Among 10 films that contain niobium, a crystal with a density of states near the Fermi level of 0.820 states/eV per atom, within 0.020 states/eV per atom, is sought. Candidates are calculated one after the other with PBE in Quantum ESPRESSO.

Values of mean nearest-neighbour distance from earlier calculations are given below for each candidate.

```
candidate        crystal structure                    film  mean nearest-neighbour distance (Å)
Ta2NbV2C5(010)                Immm                   6.6 Å                               2.1054
Ti2NbCN2(10-10)              P-3m1                  10.6 Å                               2.0546
Ti3Nb(100)                  I4/mmm                   8.0 Å                               2.7295
ZrHfNbN3(100)               P2_1/m                  11.2 Å                               2.1468
TiNbP2(100)                   Imm2                   5.0 Å                               2.4114
ZrTiNb2N4(010)                C2/m                   6.3 Å                               2.0599
HfNbN2(11-20)                P-6m2                   6.1 Å                               2.1014
Nb2C(11-20)              CdI2 type                   4.7 Å                               2.0999
Zr2TiNbN4(010)                C2/m                   6.3 Å                               2.0680
NbIr3(111)                       –  9 Å, Ir at the surface                               2.6655
```

Among films that contain niobium, a larger mean nearest-neighbour distance has mostly been found together with a higher density of states near the Fermi level in earlier results. The choice of the next candidate is guided by this. A first calculation was made for ZrHfNbN3(100), giving 0.487 states/eV per atom. Since the result was too low, TiNbP2(100) was chosen next for its larger mean nearest-neighbour distance of 2.4114 Å. A value of 0.814 states/eV per atom was obtained. The result matches the target, 0.820 states/eV per atom, and this crystal is accepted. The search is completed after two runs.